**LaYIn2O6 (P3m1): setting the minimum direct gap by changing the pressure**

The target is a minimum direct gap of 2.402 eV for LaYIn2O6 (P3m1), with a tolerance of 0.020 eV. The pressure is varied, and each setting is calculated with r2SCAN in VASP. Only the values 0, 3, 6 and 9 GPa can be sampled in the calculations.

A first run at 3 GPa yields 2.189 eV. The value is too low. With one run, the direction is not yet known. A second run at 6 GPa gives 2.304 eV. The last two runs, joined by a straight line, point to about 8.6 GPa. At 9 GPa, the nearest available setting, the result is 2.415 eV. This meets the target of 2.402 eV within the tolerance. The search ends.